Memo: which of the crystals of the CsCl type meets the wanted maximum zone-centre phonon frequency without LO shift

Goal: among 14 crystals of the CsCl type, find one with a maximum zone-centre phonon frequency without LO shift of 175.72 cm⁻¹ within 8.00 cm⁻¹. The maximum zone-centre phonon frequency without LO shift is computed with PET-OMAD-S in UPET 0.3.1 for one candidate after another. The mean atomic mass of each candidate is known in advance, as listed here.

```
candidate  mean atomic mass (u)
VCr                          51
NbW                         138
IrPb                        200
ZnCu                         64
TaRu                        141
HfCu                        121
ScCd                         79
ScPt                        120
LiLa                         73
CsCl                         84
CaTl                        122
LuPd                        141
LaCd                        126
MgHg                        112
```

Earlier results for crystals of the CsCl type show that those with a higher mean atomic mass mostly have a lower maximum zone-centre phonon frequency without LO shift. This relation guides the choice among the candidates.

I began with LuPd. Its maximum zone-centre phonon frequency without LO shift comes out as 107.16 cm⁻¹. Below the target, so next comes MgHg, whose mean atomic mass is lower at 112 u. It gives 163.75 cm⁻¹. The value lies below the target, which points to a lower mean atomic mass. The next candidate is CsCl, with 84 u, and it yields 90.67 cm⁻¹. This is against the rule of thumb: CsCl lies further from the target than before. Other factors besides mean atomic mass play a part, so I keep searching. Since the result is below the target, I picked a crystal with a lower mean atomic mass: VCr, at 51 u. It gives 321.54 cm⁻¹. From the last two runs, a straight line reaches the target at a mean atomic mass of about 72 u. I took LiLa (73 u), the nearest one left, and got 293.03 cm⁻¹. Since the result is above the target, I picked a crystal with a higher mean atomic mass: ScCd, at 79 u. It gives 174.89 cm⁻¹. That is within tolerance of the target, so this is the crystal the search was for.